Picking one of the films that contain tin to match a surface energy

Target: surface energy equal to 1.182 J/m² within 0.030 J/m², among 11 films that contain tin. Method MACE-MPA-0, code MACE, one candidate per run. For reference, here is the mean nearest-neighbour distance of every candidate, taken from earlier calculations:

| candidate | crystal structure | film | mean nearest-neighbour distance (Å) |
|---|---|---|---|
| SnPb2Se3(100) | I4/mmm | 8.6 Å | 2.861 |
| NiCu2Sn(100) | Pmmn | 8.6 Å | 2.593 |
| NiIrSn4(101) | P4/mmm | 14.5 Å | 2.712 |
| IrSnO4(110) | I4_1md | 4.6 Å | 1.974 |
| Sn3TeSeS(11-20) | P3m1 | 8.5 Å | 2.763 |
| SnPb3O6(11-20) | R-3 | 5.9 Å | 2.118 |
| HfSnO4(100) | Cmmm | 10.1 Å | 2.050 |
| NiPdSn4(101) | P4/mmm | 11.0 Å | 2.718 |
| SnGeSiC(11-20) | R3m | 3.7 Å | 2.012 |
| CeSn3(111) | Cu3Au type | 10.9 Å | 3.225 |
| Ge2SnTeSe2(11-20) | P3m1 | 6.2 Å | 2.614 |

For films that contain tin, previous results show a trend: larger mean nearest-neighbour distance, mostly lower surface energy. The choice of candidates follows it.

HfSnO4(100) first: 0.947 J/m². The result is too low. IrSnO4(110), whose mean nearest-neighbour distance is 1.974 Å and so smaller, gives 1.195 J/m². This crystal meets the target within the tolerance. Total: two runs.